**Selecting from crystals of space group P4/mmm that contain nitrogen by density of states near the Fermi level**

This search looks for a crystal with a density of states near the Fermi level of 0.316 states/eV per atom, within 0.020 states/eV per atom, among 13 crystals of space group P4/mmm that contain nitrogen. The density of states near the Fermi level is calculated with PBEsol in GPAW 26.7.0, one candidate at a time.

Each candidate has a volume per atom from earlier calculations. These values are collected in the following table.

```
candidate	volume per atom (Å³)
BaNa2IN	25.80
Cr2FeRuN	10.47
In2PN	16.63
HfTaN2	10.94
NbMoN2	10.15
ZrHfCN	12.04
Zr3NbN4	11.40
HfTaCN	11.22
TiMoCN	9.78
VMoN2	9.26
TaCrN2	9.68
HfTi3N4	9.98
NbCrN2	9.63
```

Earlier results for crystals of space group P4/mmm that contain nitrogen show that those with a larger volume per atom mostly have a lower density of states near the Fermi level. This guides the choice of candidates.

1. The search starts with NbMoN2. The result is 0.607 states/eV per atom.
2. Since the value is too high, the next crystal needs a larger volume per atom. In2PN has a volume per atom of 16.63 Å³. Its calculated value is 0.395 states/eV per atom.
3. The value is too high. BaNa2IN is calculated next, because its volume per atom of 25.80 Å³ is larger. The result is 0.312 states/eV per atom.

This crystal meets the tolerance. The search among candidates is complete.